Finding the share of Sc replaced by Al that gives Sc5InN6 (C2/m) a target lattice parameter c

This section searches for the share of Sc replaced by Al at which Sc5InN6 (C2/m) has a lattice parameter c of 5.903 Å, within 0.010 Å. The runs use PET-MAD-S 1.6 in UPET 0.3.1. The data set covers 0, 40, 60, 80 and 100 % and no intermediate settings.

The search opens with a run at 60 %, which gives 6.127 Å. This is too high, and one run does not show which way to go, so a second run follows at 100 %. It gives 5.874 Å.

Results at 60 % and 100 % lie on either side of the target, so 80 %, lying between them, is next. It gives 5.908 Å. That result is close enough to 5.903 Å, and the search stops after three runs.